# Target mean nearest-neighbour distance for Ta2CS (R-3m): a search over biaxial strain in the (10-10) plane

Using PBEsol in the unnamed code, I look for the biaxial strain in the (10-10) plane at which Ta2CS (R-3m) reaches a mean nearest-neighbour distance of 2.259 Å, within 0.002 Å. Runs are available at -3.6, -2.4, -1.2 and 0 % and at no other settings.

At 0 %, the result is 2.287 Å.

Result so far: too high. It is known that stretching a crystal usually moves its atoms apart, which points to -1.2 %. That run gives 2.272 Å.

Fitting a straight line to the last two runs, I expect the target near -2.2 %. The run at -2.4 %, the nearest option, gives 2.258 Å.

That is within the tolerance, so the search ends here.

All runs from this brief appear below in the order in which they were made.

| strain (%) | mean nearest-neighbour distance (Å) |
|---|---|
| 0 | 2.287 |
| -1.2 | 2.272 |
| -2.4 | 2.258 |